We ask at which share of Si replaced by Ge the mean nearest-neighbour distance of Si (diamond) reaches 2.410 Å, within 0.005 Å, and answer with PBEsol calculations in GPAW. We treat the settings as a discrete list: 0, 25, 50, 75 and 100 %. A run at any value outside this list is not possible.

We begin at 0 %, which gives 2.356 Å. Our first choice is the setting at one end of the range, and the result is too low. Only one side is left to search. We continue with 25 %, which gives 2.372 Å.

We fit a straight line to the last two runs and read off about 84 %. The run at 75 %, nearest to that, gives 2.425 Å. A linear estimate from the last two runs points to about 61 %. We run at 50 %, the closest setting we have, and get 2.407 Å. The result matches 2.410 Å within the tolerance, which ends the search.